At what biaxial strain in the (001) plane does the density of Sc4InB2N7 (Cm) come to 4.13 g/cm³, within a tolerance of 0.01 g/cm³? Calculations with SevenNet-0 in SevenNet are used to find out. Calculations for this entry are available only at -1, -0.5, 0, +0.5 and +1 %.

The search begins at +0.5 %, where the result is 4.05 g/cm³. The value so far is too low, and since stretching a crystal usually lowers its density, the next setting to try is -0.5 %, which gives 4.10 g/cm³. A linear estimate from the last two results puts the target near -1.10 %, so the next run is at -1 %, the closest setting available, and gives 4.13 g/cm³. The result lies within the allowed deviation from the target, so the search ends after three runs.

The runs described above are listed in the table below in the order in which they were made.

```
strain (%)  density (g/cm³)
0.5                    4.05
-0.5                   4.10
-1                     4.13
```